Crystals of four elements: a search by mean nearest-neighbour distance

The question is which of 10 crystals of four elements has a mean nearest-neighbour distance of 2.215 Å, to within 0.020 Å. To answer it, we calculate the mean nearest-neighbour distance candidate by candidate, using r2SCAN in VASP. Before we start, the table shows the known mean atomic mass of every candidate.

```
candidate,structure,mean atomic mass (u)
Nb3AlPtMo3,R3,98.58
HfCoPdSi2,Cmme,80.00
La2MgGeO6,P4/mmm,47.07
Ta3Nb3V2N8,P3m1,64.72
Mg2ZnCu3S6,P2/m,41.42
Be2Cd3Se4S,I-4m2,70.32
Al4SeCN2,I-42m,28.37
LaTa2AlO8,C2,54.65
Cd3PbSe2S2,I4/mmm,95.81
CoNi2PdSi4,Pm,49.38
```

To choose well, we use what earlier results show for crystals of four elements, namely that a higher mean atomic mass mostly comes with a larger mean nearest-neighbour distance.

1. Our first candidate, Al4SeCN2, gives 1.996 Å.
2. We are below the target, which points to a higher mean atomic mass. The next candidate is La2MgGeO6, with a mean atomic mass of 47.07 u, and it gives 2.038 Å.
3. The value is below the target. We move to a higher mean atomic mass and pick Ta3Nb3V2N8, with 64.72 u, which gives 2.180 Å.
4. Following a straight line through the two latest results, we want a mean atomic mass near 69.07 u. Be2Cd3Se4S, with 70.32 u, is the closest one left. It gives 2.440 Å.

This search ends without finding the crystal we wanted. According to the results so far and the rule we used to choose candidates, its mean atomic mass should lie between 64.72 u and 70.32 u. None of the untried candidates has a mean atomic mass in that range. Over all four runs, the closest result was the one for Ta3Nb3V2N8, at 2.180 Å.